You vary the pressure for NaLiICl (R3m) until its volume per atom comes to 24.17 Å³ within 0.09 Å³. The calculations run in the chgnet package with CHGNet 0.3.0. For this task, you pick your runs from 0, 0.5, 1 and 2 GPa and from nothing else.

A first calculation at 0.5 GPa gives 24.61 Å³.

The current value is too high. From physics we know that pressure lowers the volume per atom, so 1 GPa is the sensible next choice. It yields 24.15 Å³. That meets the target within the tolerance. The search ends here, after two runs.